For GeSnC2 (Cm), we searched for the biaxial strain in the (001) plane at which the mean nearest-neighbour distance equals 2.0402 Å to within 0.0009 Å, using r2SCAN as implemented in VASP 6.6.1. The setting can take only the values -0.5, 0, +0.5 and +1 %, and no other values were available for the calculations.

A first run at +0.5 % gives 2.0340 Å. At this point the value is too low. It is known that stretching a crystal usually moves its atoms apart. Following this, we chose +1 %, which gives 2.0399 Å. This is within the tolerance of the target, and the search ends here.